A search among crystals of three elements for a chosen effective electron mass

We looked for a crystal with an effective electron mass of 0.21 mₑ, within 0.04 mₑ, among 10 crystals of three elements. Each candidate was calculated in turn with PBEsol in GPAW 26.7.0. The atomic positions and cells had been relaxed with PBE before the present calculations were made.

Earlier calculations had already given the band gap for every candidate. These values are collected below.

| candidate | band gap (eV) |
|---|---|
| CsSnI3 (P4/mbm) | 0.56 |
| TiSiO4 (Cmmm) | 0.91 |
| HfZnF6 (Fm-3m) | 6.10 |
| CsAu3O2 (P-3m1) | 1.89 |
| Hf2GeO6 (C2) | 4.32 |
| YAlO3 (R-3c) | 4.98 |
| YIn4N5 (I4/m) | 0.36 |
| ZrSn3S8 (R-3m) | 0.57 |
| Si7SnC8 (Pm) | 1.45 |
| Ga4AsP3 (Cm) | 1.13 |

The selection was guided by earlier results for crystals of three elements, in which the effective electron mass was mostly larger where the band gap was larger.

Starting with Ga4AsP3, the calculation gave 0.08 mₑ. The value lay below the target. The next candidate therefore had a larger band gap: CsAu3O2, with 1.89 eV, which gave 1.42 mₑ. A linear estimate from the last two results placed the target near a band gap of 1.20 eV. The closest remaining candidate was Si7SnC8, with 1.45 eV, which gave 0.35 mₑ. At this stage the search was ended, having found no crystal that met the requirement. The guiding rule, applied to the results so far, called for a band gap between 1.13 eV and 1.45 eV. The untried candidates were examined and none lay within those bounds. Ga4AsP3 had given the nearest result, with 0.08 mₑ.